**A target formation energy among crystals that contain copper**

Calculations with MACE-MPA-0 in MACE 0.3.16 are made one candidate at a time, to find which of 10 crystals that contain copper has a formation energy of -0.4779 eV/atom, within 0.0500 eV/atom.

Each candidate's mean nearest-neighbour distance has been calculated before, and the values are listed below.

| candidate | structure | mean nearest-neighbour distance (Å) |
|---|---|---|
| NaCu4S2O2 | P3m1 | 2.08 |
| NaLiCu2O4 | P-1 | 1.95 |
| AlCuRu2 | Pmm2 | 2.61 |
| AlCu5 | P2/m | 2.55 |
| CaCu3Ru4O12 | Im-3 | 1.99 |
| Ti7Al4Cu3 | P4mm | 2.76 |
| Zr2CuOs | P4/mmm | 2.84 |
| CdCu2GeO4 | P-3m1 | 1.91 |
| NiCu | P4/mmm | 2.52 |
| Cu2Au4Pd3Sn3 | P3m1 | 2.62 |

Among crystals that contain copper, a larger mean nearest-neighbour distance has mostly gone together with a higher formation energy in earlier results, and that pattern guides the search. To begin, Cu2Au4Pd3Sn3 is calculated. Its formation energy is 0.0199 eV/atom. Above the target, then. Next in line is NaCu4S2O2, chosen for its smaller mean nearest-neighbour distance of 2.08 Å, and it gives -0.4594 eV/atom. This is the crystal the search was looking for, found after two runs.